## Matching a target band gap within a set of crystals that contain tin

Among 11 crystals that contain tin, one with a band gap of 2.48 eV ± 0.10 eV is sought. Each candidate is calculated in turn, using r2SCAN in VASP 6.6.1. The crystal structures were relaxed beforehand with PBE. Known mean atomic mass for all candidates:

| candidate | structure | mean atomic mass (u) |
|---|---|---|
| HfGe2SnO8 | I-4m2 | 47.5 |
| MgCoSn2H6 | Amm2 | 32.7 |
| CaSn2PbO6 | P4/mmm | 58.1 |
| Si3Ge3Sn2 | Cm | 67.4 |
| Hf4SiGeSn2O16 | Pmmm | 54.5 |
| Mn3Cu2AuSn2 | Pm | 90.8 |
| Si3SnO8 | Immm | 27.6 |
| Sc2SnPbO6 | R3 | 51.2 |
| GeSn2Se3 | P-3m1 | 91.2 |
| AgAu2Sn | P-6m2 | 155.1 |
| Si4SnC5 | R3m | 29.1 |

Among crystals that contain tin, a higher mean atomic mass mostly goes with a smaller band gap, according to earlier results. The search uses this. First candidate: GeSn2Se3. Its band gap is 0.00 eV. The value is too low. Si3SnO8, with a lower mean atomic mass of 27.6 u, comes next and gives 3.81 eV. A straight line through the last two results puts the target at a mean atomic mass of about 49.8 u. Nearest among those left: Sc2SnPbO6 (51.2 u), giving 2.73 eV. The last two results, joined by a straight line, place the target near a mean atomic mass of 56.7 u. CaSn2PbO6, with 58.1 u, is closest of those left. Result: 1.99 eV. Below target. Hf4SiGeSn2O16, whose mean atomic mass is lower at 54.5 u, gives 2.45 eV. Hf4SiGeSn2O16 meets the target of 2.48 eV with 2.45 eV, after five runs.